At which biaxial strain in the (001) plane does the band gap of CsBr (rock salt) reach 4.40 eV, within 0.01 eV? Calculations with PBE in GPAW answer this. Results can be obtained at -4.5, -3, -1.5 and 0 % only.

A first calculation at 0 % yields 4.27 eV. The first run used an end setting. Its result is too low. So the remaining candidates all lie on one side. The run at -3 % comes next. It yields 4.37 eV. A linear estimate from the last two runs puts the target at about -3.9 %. The closest setting on offer is -4.5 %. It gives 4.40 eV. This is within the tolerance. The search ends.